# Adjustment of biaxial strain in the (010) plane to meet a band gap specification for HfSi2GeO8 (Pm)

Question: at which biaxial strain in the (010) plane does the band gap of HfSi2GeO8 (Pm) reach 1.702 eV, within 0.010 eV? Calculations with PBE in SIESTA are used to answer it. The crystal structures had been relaxed with PBEsol before these calculations. Runs are available only at -1.5, 0, +1.5 and +3 %.

Starting at -1.5 % yields 1.964 eV. Too high at the extreme setting means every candidate left lies on one side of it. The next run uses +1.5 % and returns 1.743 eV. The trend is right but the step was too small, so +3 % was tried next, giving 1.680 eV. No available setting meets the target. Neighbours +1.5 % and +3 % bracket 1.702 eV, yet both miss the tolerance. Closest: +3 %, at 1.680 eV. Linear interpolation puts the target at about +2.5 %.